Selecting among crystals that contain beryllium by effective hole mass

We seek, among 10 crystals that contain beryllium, a crystal whose effective hole mass is 0.590 mₑ, to within 0.020 mₑ. Candidates are calculated one after another with r2SCAN in the unnamed code.

The minimum direct gap of each candidate has been calculated before. The table that follows reports these results.

```json
[
  {"candidate": "Be2GaCuS4 (I-42m)", "minimum direct gap (eV)": 2.800},
  {"candidate": "BePbN2 (I-42d)", "minimum direct gap (eV)": 0.488},
  {"candidate": "BeSiN2 (Pna2_1)", "minimum direct gap (eV)": 5.962},
  {"candidate": "BeSe (NiAs type)", "minimum direct gap (eV)": 3.005},
  {"candidate": "ZnBeTe2 (Pmc2_1)", "minimum direct gap (eV)": 2.333},
  {"candidate": "ZnBeS2 (Pmc2_1)", "minimum direct gap (eV)": 3.883},
  {"candidate": "BeCd4Te4Se (R3m)", "minimum direct gap (eV)": 1.016},
  {"candidate": "Zn4BeSe5 (I-4)", "minimum direct gap (eV)": 2.351},
  {"candidate": "ZnBeS2 (R3m)", "minimum direct gap (eV)": 3.864},
  {"candidate": "Zn2BeSe2S (P3m1)", "minimum direct gap (eV)": 2.534}
]
```

Among crystals that contain beryllium, a larger minimum direct gap has mostly gone with a larger effective hole mass in earlier results. The search uses this to choose among the candidates.

1. A first calculation for Zn2BeSe2S gives an effective hole mass of 0.359 mₑ.
2. Too low a result points to a crystal with a larger minimum direct gap. The choice is ZnBeS2 (Pmc2_1), with 3.883 eV. It yields 0.603 mₑ.

The target is reached with ZnBeS2 (Pmc2_1), which gives 0.603 mₑ.